The task: find, among 11 crystals that contain molybdenum, one with a maximum zone-centre phonon frequency without LO shift of 292.8 cm⁻¹, to within 10.0 cm⁻¹. Each candidate is calculated separately with MACE-MPA-0 in MACE 0.3.16.

The table lists the mean nearest-neighbour distance for each candidate. These values come from earlier calculations.

| candidate | structure | mean nearest-neighbour distance (Å) |
|---|---|---|
| TiMo2SnS8 | C2/m | 2.45 |
| NbMo4 | I4/mmm | 2.66 |
| TaMo3 | Cu3Au type | 2.89 |
| Ni2Pt2MoSi4 | P3m1 | 2.38 |
| AlWMoC | P3m1 | 2.32 |
| Ti2NbMoC4 | Cmm2 | 2.21 |
| ZrMoN2 | P4/mmm | 2.24 |
| TiRu2Mo | P4/mmm | 2.64 |
| Al5Mo3 | P4/mmm | 2.69 |
| RuMo | WC type | 2.74 |
| HfTiMoO6 | Imm2 | 2.14 |

We use a trend from earlier results. In crystals that contain molybdenum, the maximum zone-centre phonon frequency without LO shift is mostly lower when the mean nearest-neighbour distance is larger.

We calculate RuMo first. It gives 119.0 cm⁻¹. The result is below the target. Next: a crystal with a smaller mean nearest-neighbour distance, namely TiMo2SnS8 (2.45 Å). Result: 331.7 cm⁻¹. Above the target. Next candidate: TiRu2Mo, with a larger mean nearest-neighbour distance of 2.64 Å. Result: 266.8 cm⁻¹. The search ends here without a match. The results so far and the search rule place the wanted mean nearest-neighbour distance between 2.45 Å and 2.64 Å. No untried candidate falls in that range. The closest result is that of TiRu2Mo, at 266.8 cm⁻¹.